## Ge11Sn5 (Pmm2): finding the biaxial strain in the (010) plane that gives a chosen density

Using PBEsol in the unnamed plane-wave code, I searched for the biaxial strain in the (010) plane that brings the density of Ge11Sn5 (Pmm2) to 5.509 g/cm³, within 0.010 g/cm³. The settings are limited to -1.5, -0.75, 0, +0.75 and +1.5 %, so any run has to use one of them.

At 0 %, the first run gave 5.477 g/cm³. At this point the result was too low. It is known that stretching a crystal usually lowers its density, and that told me which side to search on. The next setting was −1.5 %, with a result of 5.587 g/cm³. A linear estimate from the last two runs points to about −0.44 %. I used −0.75 %, the closest available setting, and it gave 5.533 g/cm³. This search ended without a match. −0.75 % and 0 % are next to each other among the available settings, and their results enclose 5.509 g/cm³, yet both fall outside the tolerance. I record −0.75 % as the closest, with 5.533 g/cm³. Interpolating linearly between them puts the target at about −0.43 %.